Determination of the pressure at which TiC (rock salt) attains a target shortest interatomic distance

To locate the pressure giving a shortest interatomic distance of 2.166 Å (within 0.001 Å) for TiC (rock salt), a series of r2SCAN calculations was run in the unnamed plane-wave code. The grid of settings comprised -2, -1, 0, 0.3, 0.7, 1.5, 1.8, 3, 4.2, 4.5, 7.5, 9, 10, 18, 22.5, 45 and 60 GPa only.

Starting at 0 GPa, we obtained 2.164 Å. Because pressure usually brings the atoms closer together, and the result up to that point was too low, -1 GPa was chosen next. It gave 2.167 Å. The result met the target of 2.166 Å within the tolerance, so no further runs were made. An interpolation of the results indicated that exactly 2.166 Å would be obtained at roughly -0.667 GPa.